Using optB88-vdW in CP2K 2026.2, we look for the share of Ir replaced by Cu at which the density of states near the Fermi level of YIr (CsCl type) comes to 0.503 states/eV per atom, with a tolerance of 0.010 states/eV per atom. We first relax all structures with PBEsol and then carry out the calculations on them. We can only run the calculations at 0, 25, 50, 75 and 100 %.

The search starts at 0 %, where the result is 0.433 states/eV per atom.

I start at one end of the range, and the result falls short. This leaves settings on one side only. With 25 %, the value becomes 0.499 states/eV per atom.

Since the value is within the tolerance, the search ends.